**Finding the share of Si replaced by Ge that gives HfSiS (P4/nmm) a target entropy at 298 K**

This page tracks a search for the share of Si replaced by Ge that brings the entropy at 298 K of HfSiS (P4/nmm) to 27.2 J/(K·mol of atoms) within 0.2 J/(K·mol of atoms), with each run done in VASP at the PBEsol level. Because runs can only be done at 0, 25, 50, 75 and 100 %, the question has to be settled at one of these settings.

The search begins at 25 %, where the value is 26.0 J/(K·mol of atoms). The value is too low, and one run cannot show which direction helps, so we add a run at 0 %, giving 24.9 J/(K·mol of atoms).

A linear estimate based on the last two runs suggests about 52 %, so the next run is at 50 %, which comes out at 27.1 J/(K·mol of atoms). With that, the result sits within the tolerance of the target, and the search closes after three runs.